This search looked for the thickness of a film with (110) faces that brought the minimum direct gap of HfSiO4 (I4_1/amd) to 6.85 eV, within 0.03 eV, using PBE0@PBE calculations in GPAW 26.7.0. All crystal structures came from an earlier relaxation with PBEsol. The settings open to the runs were limited to 4.6, 7, 9.3 and 11.6 Å.

At 4.6 Å, the first result was 6.56 eV.

Because the first run had already used an extreme setting and its value was too low, the search could only move in one direction. The next run used 7 Å, which gave 6.85 eV.

This met the target within the tolerance. In all, two runs were made.